The question here is which of 10 crystals of three elements has a maximum zone-centre phonon frequency without LO shift of 311.88 cm⁻¹, within 20.00 cm⁻¹. We calculate the maximum zone-centre phonon frequency without LO shift for one candidate at a time, using optB88-vdW in SIESTA.

The table below lists the mean atomic mass of each candidate, which is already known.

| candidate | mean atomic mass (u) |
|---|---|
| Cd2TeSe (R3m) | 108 |
| AgBiCl4 (C2/m) | 76 |
| InAgS2 (I-42d) | 72 |
| HfSeS (P3m1) | 97 |
| NiPtRu2 (Pmmm) | 114 |
| Ag3AuCl4 (P-43m) | 83 |
| Y2InN3 (P-3m1) | 56 |
| TaNbC2 (P-6m2) | 74 |
| Zn2CdO3 (P6_3mc) | 49 |
| Al4PN3 (Cm) | 23 |

In crystals of three elements, as earlier results show, the maximum zone-centre phonon frequency without LO shift mostly decreases as the mean atomic mass becomes higher. This served as our guide in the search.

Our first candidate, Ag3AuCl4, gives a maximum zone-centre phonon frequency without LO shift of 204.83 cm⁻¹. To bring the value up, we take InAgS2, which has a lower mean atomic mass (72 u). This gives 302.97 cm⁻¹. That matches the target of 311.88 cm⁻¹, and the search stops after two runs.